For InSb (zinc blende), the biaxial strain in the (001) plane is sought at which the volume per atom equals 35.95 Å³ to within 0.07 Å³. The calculations use revTPSS in VASP. The runs are restricted to the settings -1.5, 0, +1.5 and +3 %. Intermediate values cannot be computed.

At 0 %, the first calculation yields 35.08 Å³.

As stretching a crystal usually gives it more volume, and the present result is too low, the setting +3 % lies on the appropriate side. Its run gives 35.94 Å³.

This value meets the tolerance, and no further runs are needed.